### Adjusting the pressure to obtain a chosen mean nearest-neighbour distance for ZrRu3C (Pm-3m)

At which pressure does the mean nearest-neighbour distance of ZrRu3C (Pm-3m) come to 2.220 Å, within 0.001 Å? This is determined here by calculations with PBE, carried out in SIESTA 5.4.2. Only the settings 0, 2, 4 and 6 GPa were available for the runs.

The first run, at 2 GPa, gives 2.214 Å.

At this point the result is too low. It is known that pressure usually brings the atoms closer together. This points the search toward 0 GPa, where the value is 2.220 Å.

Since this falls within the tolerance, the search is finished.